**Searching among crystals of space group P3m1 that contain arsenic for a wanted mean nearest-neighbour distance**

We search 15 crystals of space group P3m1 that contain arsenic for a mean nearest-neighbour distance of 2.502 Å, within 0.010 Å, running PBEsol in Quantum ESPRESSO for one candidate at a time.

The mean atomic mass of each candidate is already known and listed below:

| candidate | mean atomic mass (u) |
|---|---|
| AlGaAsN | 46.41 |
| ScAlAs2 | 55.45 |
| AlInSbAs | 84.62 |
| Ga2In2As3P | 78.10 |
| Ga5InAs5P | 72.42 |
| Ga4Sb3As | 89.89 |
| ScAl2Ga3As6 | 63.14 |
| In4Sb3As | 112.44 |
| Al3Sb2As | 66.56 |
| GaIn2As2N | 77.20 |
| Al4Sb3As | 68.52 |
| In2AsP | 83.88 |
| In3As2P | 87.55 |
| AlIn2As3 | 80.23 |
| RhPbAsP | 104.00 |

Earlier results for crystals of space group P3m1 that contain arsenic point to a trend. A higher mean atomic mass mostly comes with a larger mean nearest-neighbour distance, so we pick candidates accordingly. We start with Al4Sb3As. Its mean nearest-neighbour distance comes out as 2.585 Å. That result is too high, so a crystal with a lower mean atomic mass comes next: ScAlAs2, whose mean atomic mass is 55.45 u. It gives 2.499 Å. This is the crystal we were looking for, so the search ends here.